Search over the pressure for a specified mean nearest-neighbour distance in MgTe (wurtzite)

For MgTe (wurtzite), we look for the pressure giving a mean nearest-neighbour distance of 2.7788 Å, accepting results within 0.0060 Å. The calculations use PBE+SOC in VASP 6.6.1. Runs are possible at 0, 1.5, 3 and 6 GPa and at no other setting.

At 0 GPa, the initial run yields 2.8180 Å. Because pressure usually brings the atoms closer together and the current value is too high, the workflow selects 1.5 GPa as the next setting. It returns 2.7801 Å. As this falls within the tolerance, the search is complete after two runs.